## Setting the volume per atom of Nb3VO8 (Cmmm) by adjusting the strain along [001] under uniaxial stress

Using r2SCAN in VASP 6.6.1, I searched for the strain along [001] under uniaxial stress at which Nb3VO8 (Cmmm) has a volume per atom of 11.577 Å³, within 0.007 Å³. Keep in mind that calculations could only be done for -1.2, 0, +1.2 and +2.4 %.

First try: 0 %, which gives 11.482 Å³. The value so far is too low. Since stretching a crystal usually gives it more volume, the next setting to try is +1.2 %, which gave 11.531 Å³. Drawing a straight line through the last two points puts the target near +2.3 %. At +2.4 %, the closest setting available, the result is 11.578 Å³. That matches 11.577 Å³ within tolerance, so the search is done.